Search over pressure for a chosen density of states near the Fermi level of Co2Ge (P6_3/mmc)

At which pressure does the density of states near the Fermi level of Co2Ge (P6_3/mmc) come to 0.817 states/eV per atom, within 0.005 states/eV per atom? This was answered with SCAN calculations in VASP 6.6.1. Structure relaxation had been done earlier with r2SCAN. Runs were possible only at 0, 5, 10 and 20 GPa.

Run 1 was made at 0 GPa and gave 0.863 states/eV per atom. Since the opening run sat at the edge of the available settings and came out too high, only one direction was left to search. 5 GPa followed and returned 0.833 states/eV per atom. The last two results, joined by a straight line, pointed to about 7.7 GPa. The nearest setting was 10 GPa, which gave 0.808 states/eV per atom. The search ended without a match. Neighbouring settings 5 GPa and 10 GPa bracketed 0.817 states/eV per atom, yet both missed the tolerance. 10 GPa came nearest with 0.808 states/eV per atom, and a straight line between the two results crossed the target near 8.2 GPa.

All runs described above are listed below in the order in which they were made.

```
pressure (GPa)  DOS within 0.2 eV of the Fermi level (states/eV per atom)
0                                                                   0.863
5                                                                   0.833
10                                                                  0.808
```